# Selecting among crystals of space group Pm by volume per atom

Which of 12 crystals of space group Pm has a volume per atom of 10.032 Å³, within 0.200 Å³? The candidates were calculated one at a time with PBE in VASP to answer this.

The mean atomic mass, already known for each candidate, is listed in the following table.

```
candidate    mean atomic mass (u)
In8Sb5As3                   109.5
Ti4Ru2C3N3                   39.3
Hf2Si3PbN8                   54.3
ScGa3In4N8                   51.6
Si3Pb3N8                     58.4
Hf3VB4                       78.7
Ti3TaSi4                     54.6
CrW2TeO12                    46.2
Tb2Mn3Cu9P7                  60.5
Pt3WSi4                     110.2
ZrHfIrP                     123.2
SrPbS2O6                     45.5
```

Since earlier results for crystals of space group Pm mostly pair a higher mean atomic mass with a larger volume per atom, candidates were chosen with this in mind.

The first calculation, for ScGa3In4N8, gives a volume per atom of 14.255 Å³.

Since the result lies above the target, the next candidate has a lower mean atomic mass. It is Ti4Ru2C3N3, at 39.3 u, and it gives 10.086 Å³.

The value is close enough to 10.032 Å³ to identify this crystal as the one sought, after two runs.